Using UPET 0.3.1 with PET-OMAD-S, we searched for the biaxial strain in the (111) plane that brought the in-plane stress of SiC (zinc blende) to -14.847 GPa, within a tolerance of 2.000 GPa. Only the settings -3, -1.5, +1.5 and +3 % were available for the calculations.

A first calculation was performed at +3 % and yielded 14.844 GPa. It is known that more stretching needs more tensile stress. As the current value was too high, +1.5 % was tried next and yielded 7.890 GPa.

Drawing a straight line through the last two points gave an estimate of about -3.4 %. The nearest available setting was -3 %, which gave -18.834 GPa. Since the target fell between the values obtained at -3 % and +1.5 %, an intermediate run at -1.5 % followed and yielded -8.877 GPa. The search ended without a match. The neighbouring settings -3 % and -1.5 % bracketed the target of -14.847 GPa, yet both results were outside the tolerance. -3 % came closest, at -18.834 GPa, and a straight line between the two results reached the target at roughly -2.4 %.